The aim is to find the strain along [111] under uniaxial stress that brings the minimum direct gap of AlB3N4 (P-43m) to 3.492 eV, within 0.008 eV. We answer this with PBE in VASP. The available settings are limited to 0, +1.5, +3 and +4.5 %.

The first run, at +1.5 %, gives 3.542 eV. The value exceeds the target. To find the direction, we run a second calculation at +3 %, which gives 3.487 eV. This lies within the tolerance of the target, and the search ends here.